**Tuning the volume per atom of InN (wurtzite) through the share of In replaced by Ga**

Using VASP with PBEsol, we search for the share of In replaced by Ga at which the volume per atom of InN (wurtzite) comes to 15.428 Å³ within 0.200 Å³. The choice is restricted to the settings 0, 16.7, 50, 83.3 and 100 %, since runs are possible at these values only.

We start at 16.7 %, which gives 14.729 Å³. That falls short of the target, but with one point we cannot say which way to move. A run at 83.3 % gives 11.972 Å³. We went the wrong way, so the next run goes to 0 % instead. It gives 15.498 Å³. This is close enough to the target of 15.428 Å³, within the tolerance, and the search ends after three runs. Between the runs, an interpolation suggests that 15.428 Å³ is reached exactly at about 1.5 %.